Using PET-OMat-S in UPET 0.3.1, we searched among 11 crystals of space group Amm2 for one whose density is 9.26 g/cm³, allowing a deviation of 0.20 g/cm³, and calculated the candidates one by one.

For each candidate we already had the mean atomic mass, as shown in the following table.

```
candidate     mean atomic mass (u)
Al5CoNiPt2Ru                    74
MgSb2                           89
Mg2CrSeO8                       26
KLaSn2O6                        51
Sc3V3Bi2                        88
AlGa2InAs4                      73
Cr3Fe3Ge2                       59
Mg14ZnGa                        30
TiW2CN2                         76
Ni2CuAg3Sn2                     93
CuRuBC                          47
```

Since earlier work on crystals of space group Amm2 found that a higher mean atomic mass usually accompanies a higher density, the candidates were chosen with this in mind.

The first candidate was Mg14ZnGa, whose density came out as 2.27 g/cm³.

With the value below the target, we moved to MgSb2, whose mean atomic mass of 89 u is higher, and found 5.46 g/cm³.

That was lower than wanted, so the search continued with Ni2CuAg3Sn2, which has a higher mean atomic mass at 93 u. Its result was 9.41 g/cm³.

The search therefore stopped with this crystal as the one being looked for.